For Si2Ge3Sn (I-4m2), the biaxial strain in the (001) plane giving a density of 4.46 g/cm³ within 0.01 g/cm³ is located by calculations with PET-OMat-S in UPET. Calculations are available only at the following settings: 0, +1, +2 and +3 %.

Run 1 is made at +2 % and gives 4.37 g/cm³. It is known that stretching a crystal usually lowers its density. As the value was too low, the search moved to +1 %, and the result was 4.41 g/cm³. Linear estimation from the last two runs places the target near -0.2 %. The closest available setting, 0 %, gives 4.46 g/cm³. This is within the tolerance, and the search was stopped after three runs.